For Al2O3 (R-3c), the biaxial strain in the (0001) plane is sought at which the minimum direct gap equals 8.10 eV to within 0.04 eV. The runs are done with HSE06@PBE in GPAW. All calculations use crystal structures relaxed previously with PBEsol. Runs are available only at -0.75, 0, +0.75 and +1.5 %.

The search starts at 0 %, which gives 7.98 eV.

The value is below the target. To find the direction, a second run is made at +1.5 %, giving 7.50 eV.

The last step went the wrong way, so the next run is on the other side, at -0.75 %. It gives 8.18 eV.

Settings -0.75 % and 0 % are next to each other and their results enclose the target of 8.10 eV. Neither is close enough. The closer of the two is -0.75 %, at 8.18 eV. On a straight line between them, the target lies near -0.45 %.